At what biaxial strain in the (001) plane does TaNO (P2_1/c) arrive at a band gap of 1.645 eV, give or take 0.030 eV? The search below answers this with PBE calculations in GPAW. Runs are available at -4.5, -3, -1.5 and 0 % and at no other settings.

A first calculation at 0 % yields 1.926 eV.

The search began at the edge of the range, where the result turned out too high. That narrowed the options to settings on one side only, and the following run, with −3 %, gives 1.640 eV. With that, the target of 1.645 eV is met within the tolerance, and two runs turned out to be enough.